Among 12 films that contain nickel, I look for one with a maximum atomic spin moment of 3.823 μB, allowing 0.100 μB either way. Each candidate is calculated separately with WC in SIESTA. The geometries were fixed in advance by a relaxation with PBEsol, and these calculations used them as they were.

I start from the density of states near the Fermi level of each candidate, known from earlier calculations:

| candidate | crystal structure | film | DOS within 0.2 eV of the Fermi level (states/eV per atom) |
|---|---|---|---|
| Fe5Co4Ni(110) | P4/mmm | 4.0 Å | 0.754 |
| Fe3NiP2(100) | Pmn2_1 | 5.3 Å | 0.928 |
| NiPt(110) | P4/mmm | 9.5 Å | 1.560 |
| MnGaNi2(100) | I4/mmm | 5.6 Å | 0.654 |
| MnNi3(111) | – | 8 Å, Ni at the surface | 1.133 |
| NiCu(110) | C2/m | 9.5 Å | 1.187 |
| Fe2CoNi(110) | P4/mmm | 8.1 Å | 0.754 |
| MnNi(110) | CsCl type | 12.2 Å | 0.607 |
| FeCoNi(100) | I4mm | 4.9 Å | 1.228 |
| Fe2Ni3Pt(110) | P4/mmm | 7.3 Å | 1.094 |
| NiPt2(0001) | CdI2 type | 12.9 Å | 1.495 |
| Mn2Co3Ni3(111) | – | 8 Å, Co at the surface | 1.224 |

Earlier results for films that contain nickel show that those with a higher density of states near the Fermi level mostly have a smaller maximum atomic spin moment. I use this to guide my choice.

I begin the search with Fe2CoNi(110) and obtain a maximum atomic spin moment of 2.983 μB. That is too low, so I turn to a crystal with a lower density of states near the Fermi level: MnNi(110), whose density of states near the Fermi level is 0.607 states/eV per atom. It gives 3.761 μB. This candidate is the one I wanted, found after two runs.